**The biaxial strain in the (0001) plane at which Cs6Br4O (R-3c) reaches the wanted band gap**

We looked for the biaxial strain in the (0001) plane that brings the band gap of Cs6Br4O (R-3c) to 1.798 eV, with a tolerance of 0.004 eV, using PBEsol+D3(BJ) in VASP 6.6.1. For the crystal structures we relied on a previous relaxation done with PBE. The calculations could be done at -1.6, -0.8, 0, +0.8 and +1.6 % only.

The first run, at 0 %, gives 1.817 eV. The value is above the target, but from a single run we do not know in which direction to move. A second run at +1.6 % gives 1.778 eV.

The linear estimate from the last two runs is about +0.78 %. We used +0.8 %, the nearest available setting, which gives 1.797 eV. This meets the target of 1.798 eV within the tolerance, which ends the search.